We ask at which biaxial strain in the (0001) plane the band gap of ScAl3O6 (P-3m1) reaches 5.95 eV, within 0.01 eV. We answer this with HSE06 calculations in VASP. Structural relaxation preceded these calculations and used PBEsol. Calculations are available only at -3, -2, -1 and 0 %.

We start at -3 %. This gives 5.88 eV. A value that is too low results from the first, extreme setting. Only the settings on one side stay in play. -1 % follows and gives 6.03 eV.

Fitting a straight line to the last two points gives roughly -2.1 %. The nearest setting we can use is -2 %. It returns 5.95 eV. This is within the tolerance, so no further run is needed.